At which share of Ga replaced by Al the lattice parameter a of GaSb (zinc blende) comes to 6.153 Å, within 0.002 Å, is settled here by calculations with PBEsol in GPAW. Within this work, runs are possible at 0, 25, 50, 75 and 100 % and at no other settings.

First, 25 % is tried, giving 6.122 Å.

This is too low, and a single run does not show which way to go, so a second run is made at 75 %. It gives 6.143 Å.

Drawing a straight line through the last two results puts the target at about 99 %, so the next run is at 100 %, the nearest setting available. It gives 6.152 Å.

This is within the tolerance, so the search ends here.